Finding the biaxial strain in the (001) plane at which Al5Ga3N8 (Cm) reaches a set density

Problem: at which biaxial strain in the (001) plane does the density of Al5Ga3N8 (Cm) reach 4.341 g/cm³, within 0.004 g/cm³? Calculations with MACE-MPA-0 in MACE answer this. Runs can be done only at -1.5, -1, -0.5 and 0 %.

At 0 %, the first run gives 4.280 g/cm³. Known from physics: stretching a crystal usually lowers its density. With the current value too low, the search moves to -0.5 % and obtains 4.310 g/cm³. A straight line through the last two runs reaches the target at about -1.02 %. The nearest available setting is -1 %, which gives 4.340 g/cm³. Since this lies within the tolerance of the target value, no further runs are needed.